Setting the density of NiSi2 (fluorite) by varying the biaxial strain in the (110) plane

We determine the biaxial strain in the (110) plane at which NiSi2 (fluorite) has a density of 4.676 g/cm³. The tolerance is 0.007 g/cm³. Calculations use MACE-MPA-0 as implemented in MACE. Calculations are available only at 0, +0.75, +1.5 and +2.25 %.

We begin with 0 %, which gives 4.721 g/cm³.

The current result is too high. It is known that stretching a crystal usually lowers its density. This points to +0.75 %, which yields 4.689 g/cm³.

The last step approached the target without reaching it. We push on to +2.25 % and obtain 4.625 g/cm³.

The target lies between the results at +0.75 % and +2.25 %, so the next run is at +1.5 %, between the two. It gives 4.656 g/cm³.

No available setting meets the target. The neighbouring settings +0.75 % and +1.5 % bracket 4.676 g/cm³, but both miss the tolerance. +0.75 % comes closest and gives 4.689 g/cm³. A straight line between the two results crosses the target near +1.05 %.